**Mean nearest-neighbour distance of KNa2Sb (Heusler) as a function of pressure**

The question is at which pressure the mean nearest-neighbour distance of KNa2Sb (Heusler) comes to 3.13 Å to within 0.01 Å. It is answered by calculations with PET-MAD-S 1.6 in UPET 0.3.1. No setting other than 0, 1.5, 3 and 6 GPa can be used in the runs.

Run 1, at 0 GPa, gives 3.33 Å. At this stage the result is too high, and pressure usually brings the atoms closer together. Setting 3 GPa is therefore run next. It gives 3.21 Å. Drawing a straight line through the two latest results puts the target near 5.0 GPa, so the next run is at 6 GPa. It gives 3.13 Å. The result agrees with the target of 3.13 Å to within the tolerance, so the search is complete after three runs.

Each of the runs described is set out in the table that follows, in the order performed.

\begin{tabular}{lr}
\hline
pressure (GPa) & mean nearest-neighbour distance (Å) \\
\hline
0 & 3.33 \\
3 & 3.21 \\
6 & 3.13 \\
\hline
\end{tabular}